The task is to find the biaxial strain in the (0001) plane that brings the minimum direct gap of YScAl2O6 (P-3m1) to 4.20 eV. A deviation of up to 0.01 eV is accepted. We use PBEsol in Quantum ESPRESSO 7.5. All structures were first relaxed with PBE. The calculations here used those structures. The calculations can be done at -3, -2, -1 and 0 % only.

We start at 0 %. The result is 4.03 eV. The search started from an extreme setting. That run gave a value that was too low. All remaining settings therefore lie on one side. The next choice was −1 %, which gave 4.09 eV. By a linear estimate from the last two runs, the target lies near −2.8 %. The closest setting is −3 %. Its result is 4.20 eV. This matches the target within the tolerance, so the search ends after three runs.